### Biaxial strain in the (001) plane as a route to a target strain normal to the plane in Sr3ZrHf2O9 (P4/mmm)

Calculations with PBEsol in VASP 6.6.1 serve to find the biaxial strain in the (001) plane that brings the strain normal to the plane of Sr3ZrHf2O9 (P4/mmm) to 0.65 %, to within 0.10 %. Calculations are available only at -3, -1.5, +1.5 and +3 %, so the answer must be chosen from these settings.

At +3 %, the starting point, the result is -1.14 %. Because a crystal that is stretched in a plane usually gets thinner across it, a value that is too low calls for a move to +1.5 %. That setting gives -0.60 %.

A linear estimate places the target at about -2.0 %. At -1.5 %, the nearest available setting, the result is 0.66 %. With this result inside the tolerance, the search stops.